# Ge3SnTeSe3 (Pm): setting the band gap by biaxial strain in the (001) plane

This brief seeks the biaxial strain in the (001) plane that brings the band gap of Ge3SnTeSe3 (Pm) to 1.192 eV within 0.008 eV, using HSE06@PBE in GPAW 26.7.0. All structures were relaxed with rVV10 before these calculations. The available settings are limited to 0, +0.8, +1.6 and +2.4 %.

The search starts at 0 %, which gives 1.035 eV. The search began at one end of the range, where the value came out too low. Moving to the only side left, +1.6 % gives 1.168 eV. The last step helped but did not reach the target. The next run, at +2.4 %, gives 1.207 eV. Between +1.6 % and +2.4 % the result crosses 1.192 eV, but no available setting gets close enough. The nearer of the two is +2.4 % (1.207 eV). A straight-line estimate places the target at about +2.09 %.